The aim is to identify, among 12 crystals of space group P-3m1, a crystal whose volume per atom is 20.16 Å³ to within 0.80 Å³. Candidates are calculated one after another with rVV10 using the unnamed code. For every candidate, the mean atomic mass is available in advance, as shown here.

```
candidate,mean atomic mass (u)
ZrMo2Sn2S10,56.08
AlGaBN3,24.92
Ga2Ge2Se5,75.51
SnPb2I6,143.83
Ga2Ge2Te5,102.52
SbTe,124.68
MgGe2Br6,72.11
PtTeSe,133.88
CdGe2Br6,81.90
ZrTi2VSe8,72.47
PbSb4Te7,132.29
Y2Ge2O5,44.79
```

Among crystals of space group P-3m1, a higher mean atomic mass has mostly gone with a larger volume per atom in earlier results, and the search uses this as a guide.

The first candidate is PbSb4Te7, with a volume per atom of 34.36 Å³. The value is above the target. Next comes a crystal with a lower mean atomic mass: MgGe2Br6, at 72.11 u. Its result is 29.01 Å³. As the result exceeds the target, the next candidate should have a lower mean atomic mass. AlGaBN3, with 24.92 u, yields 13.92 Å³. A straight line through the last two results puts the target at a mean atomic mass of about 44.43 u. Of the remaining candidates, Y2Ge2O5 comes nearest (44.79 u) and gives 15.07 Å³. Too low, so the search moves to a higher mean atomic mass. ZrMo2Sn2S10, with 56.08 u, gives 21.38 Å³. The search ended without a match. Taken together, the results so far and the search rule place the wanted crystal at a mean atomic mass between 44.79 u and 56.08 u, but none of the untried candidates falls in that range. The closest result was that of ZrMo2Sn2S10, at 21.38 Å³.